### Target density of Be2Ge2Pb (P4/nmm): scan in strain along [100] under uniaxial stress

At which strain along [100] under uniaxial stress does Be2Ge2Pb (P4/nmm) reach a density of 7.374 g/cm³, within 0.005 g/cm³? This is determined by calculations with PET-OMAD-S in UPET 0.3.1. Calculations are available only at 0, +1.5, +3 and +4.5 %.

The search starts at +4.5 %, which gives 7.279 g/cm³. +1.5 % is chosen next. The value so far is too low, and stretching a crystal usually lowers its density. The run with +1.5 % gives 7.343 g/cm³. A straight line through the last two runs reaches the target at about 0.0 %. The nearest available setting is 0 %, which gives 7.375 g/cm³. The result matches 7.374 g/cm³ within the tolerance. The search ends after three runs.